For TiH2 (fluorite), which pressure brings the density to 4.051 g/cm³, within 0.007 g/cm³? We calculate it with PBEsol, using the unnamed plane-wave code. Any run has to use one of 0, 2, 4 and 6 GPa. Settings in between are not available.

At 0 GPa the result is 3.954 g/cm³.
The value so far is too low. Since pressure raises the density, the next setting to try is 2 GPa, and it gives 4.005 g/cm³.
Fit a straight line to the last two results and the target lands at roughly 3.8 GPa. At 4 GPa, the nearest setting, we get 4.054 g/cm³.
This is close enough to 4.051 g/cm³, within the tolerance. The search ends after three runs.